## Finding the pressure that gives MnB (Pnma) a target lattice parameter c

This page tracks a search for the pressure that brings the lattice parameter c of MnB (Pnma) to 4.0964 Å within 0.0020 Å, with each run done in UPET 0.3.1 at the PET-OMat-S level. Only the settings 0, 1.5, 3 and 4.5 GPa are available for runs, so the search is limited to these.

Starting from 0 GPa, the result is 4.1083 Å. Our current value is too high. Physics points the way here: pressure usually shortens the lattice parameters. Following that, we moved to 3 GPa and obtained 4.0863 Å.

A straight line through the last two runs reaches the target at about 1.6 GPa. The nearest available setting is 1.5 GPa, and it gives 4.0971 Å. This meets the tolerance, and the search is finished.

Below, each run mentioned in the text appears once, in the same order as it was made.

<table>
<tr><th>pressure (GPa)</th><th>c (Å)</th></tr>
<tr><td>0</td><td>4.1083</td></tr>
<tr><td>3</td><td>4.0863</td></tr>
<tr><td>1.5</td><td>4.0971</td></tr>
</table>